## Finding the biaxial strain in the (0001) plane that gives ScAlBi2O6 (R3) a chosen mean nearest-neighbour distance

At which biaxial strain in the (0001) plane does the mean nearest-neighbour distance of ScAlBi2O6 (R3) reach 2.042 Å, to within 0.001 Å? Calculations with PBE in VASP 6.6.1 are used to find out. A run may be requested at 0, +1, +2 and +3 %, but not at any other setting.

The first run, at 0 %, gives 2.036 Å. So far the result is too low. Given that stretching a crystal usually moves its atoms apart, the setting on the side indicated is +2 %, and it yields 2.048 Å. A linear estimate from the last two runs puts the target at roughly +1.0 %. We therefore run at +1 %, the closest available setting, and obtain 2.042 Å. Since this is close enough to 2.042 Å, the search ends at this point.